The strain normal to the plane of Mg4Cd3Se3S4 (R3m) and the biaxial strain in the (11-20) plane needed to hit the target

I wanted to find the biaxial strain in the (11-20) plane at which Mg4Cd3Se3S4 (R3m) has a strain normal to the plane of 2.367 % (tolerance 0.200 %), so I ran UPET 0.3.1 with PET-OMat-S at several settings. Runs are possible only at -2.4, -1.2, +1.2 and +2.4 %.

Starting at +2.4 %, I got a value of −2.037 %. The last result was too low, and since a crystal that is stretched in a plane usually gets thinner across it, +1.2 % was the sensible next setting. That run gave −1.065 %. Following a straight line through the last two results, I expected the target near −3.0 %. So I tried −2.4 %, the nearest setting, and got 2.344 %. This is close enough to 2.367 %, and the search ended with that run.